**Determination of the biaxial strain in the (0001) plane at which AlIn3O6 (R3) attains a specified mean nearest-neighbour distance**

The task is to find the biaxial strain in the (0001) plane at which AlIn3O6 (R3) has a mean nearest-neighbour distance of 2.0340 Å, to within 0.0020 Å. The answer is sought through PBE calculations in VASP. The available runs are limited to the settings -1.6, -0.8, 0, +0.8 and +1.6 %.

The search begins at 0 %, which gives 2.0167 Å. It is known that stretching a crystal usually moves its atoms apart. With the current value too low, the appropriate next setting is therefore +1.6 %, giving 2.0330 Å. This falls within the tolerance of the target, so the search ends.